Finding the pressure that gives Sr2CuI2Cl4 (I4/mmm) the wanted lattice parameter a

This section looks for the pressure that brings the lattice parameter a of Sr2CuI2Cl4 (I4/mmm) to 7.353 Å within 0.050 Å. Each run is a PBE calculation in GPAW. The available settings are 0, 1.5, 3 and 4.5 GPa. Nothing in between can be computed.

At 1.5 GPa, our first calculation gives 7.602 Å. It helps to remember that pressure usually shortens the lattice parameters. Our value is too high, so 3 GPa is the next setting on the right side, and it gives 7.330 Å. The result lies within the tolerance, which completes the search.